**Finding the shear strain between [100] and [001] that gives Al2GaAs2P (Imm2) a chosen band gap**

At what shear strain between [100] and [001] does the band gap of Al2GaAs2P (Imm2) come to 1.603 eV, give or take 0.030 eV? This search answers the question with r2SCAN+D4 calculations run in VASP. Runs are available at 0, +2.25, +4.5 and +6.75 % and at no other settings.

At +6.75 %, the starting point, the calculation yields 1.336 eV.

With the starting setting at the edge of what is available and its result below the target, the search can only proceed in one direction. It moves to +2.25 %, where the calculation returns 1.674 eV.

We next run at +4.5 %, which lies between +2.25 % and +6.75 %, since the target falls between their results. The outcome is 1.517 eV.

No setting reaches the target of 1.603 eV. It lies between the results for the neighbouring settings +2.25 % and +4.5 %, but neither is within the tolerance. The closest is +2.25 %, with 1.674 eV. A straight line between the two results would reach the target at about +3.3 %.